There are 8 crystals of space group P4/nmm to choose from, and the one wanted has a Debye temperature of 463.3 K, to within 10.0 K. Its Debye temperature is found by calculations with r2SCAN in the unnamed plane-wave code, done for one candidate after another.

For each candidate, the volume per atom has been calculated before, and the values are given in the table below.

| candidate | volume per atom (Å³) |
|---|---|
| NaMgP | 21.3 |
| ZrNiP2 | 14.5 |
| MoSiGe | 14.2 |
| ZrVN | 12.7 |
| TaVN | 11.5 |
| CaClF | 17.1 |
| NaZnGe | 20.1 |
| BaClF | 23.4 |

Earlier results for crystals of space group P4/nmm show that those with a larger volume per atom mostly have a lower value of the Debye temperature. This was used to guide the choice of candidates.

For the first candidate, BaClF, the calculated Debye temperature is 249.5 K. Since the result is below the target, a crystal with a smaller volume per atom is chosen next. This is CaClF, whose volume per atom is 17.1 Å³, and it gives 394.9 K. The last two results give a straight line. The target lies at a volume per atom of about 14.1 Å³. Of the candidates left, MoSiGe is closest (14.2 Å³). It gives 634.9 K. The result lies above the target, so ZrNiP2 is tried next, as its volume per atom is larger (14.5 Å³). It gives 505.5 K. Taking the results so far together with the rule that guided the search, the crystal we were looking for should have a volume per atom between 14.5 Å³ and 17.1 Å³. None of the remaining candidates falls in that range, so the search ends here without a match. The closest result was that of ZrNiP2, at 505.5 K.